## A target band gap among crystals that contain nitrogen

Here we have 10 crystals that contain nitrogen, and we want the one whose band gap is 2.164 eV, give or take 0.070 eV. The band gap of each candidate gets calculated with B3LYP in VASP, one after the other. One thing to keep in mind is that the structures were relaxed beforehand with a different method, PBEsol. Here is the mean atomic mass of each candidate, which is already known:

```
candidate          mean atomic mass (u)
YScGaN3 (P3m1)                       41
Y2ScAlGaN5 (Cm)                      39
Sc5In3N8 (Cmm2)                      43
Sc2InN3 (C2/m)                       41
Sc2AlBN4 (P3m1)                      23
ZrSi3Ge2N8 (R-3m)                    31
AlGa2In3N6 (P31m)                    50
Al3InN4 (Cm)                         31
YSc2Ga3N6 (Cm)                       39
Ge2SnN4 (P2_1/m)                     46
```

Earlier results for crystals that contain nitrogen show that those with a higher mean atomic mass mostly have a smaller band gap, so we use that to choose.

The search opens with Sc2InN3, with a band gap of 2.344 eV.

That is too high, so a crystal with a higher mean atomic mass comes next: Sc5In3N8, with a mean atomic mass of 43 u. It gives 2.994 eV.

So Sc5In3N8 is a step the wrong way, which tells us there's more to this than the mean atomic mass. Since the result is too high, the next candidate has a higher mean atomic mass. This is AlGa2In3N6, with 50 u. Its result: 2.134 eV.

This is the crystal that meets 2.164 eV, and we stop.